# Finding the biaxial strain in the (001) plane that gives Cs2IBrO6 (Cm) a target minimum direct gap

At which biaxial strain in the (001) plane does the minimum direct gap of Cs2IBrO6 (Cm) reach 2.844 eV, within 0.010 eV? Calculations with PBEsol in VASP answer this. Calculations are available only at the following settings: -3, -2, -1 and 0 %.

The search begins at -1 %, with a result of 3.026 eV. The value is above the target, but the direction is not yet known, so we try -2 %. This gives 2.948 eV.

A straight line through the last two runs reaches the target at about -3.3 %. The nearest available setting is -3 %, which gives 2.841 eV. Here the result meets the tolerance, and the search ends.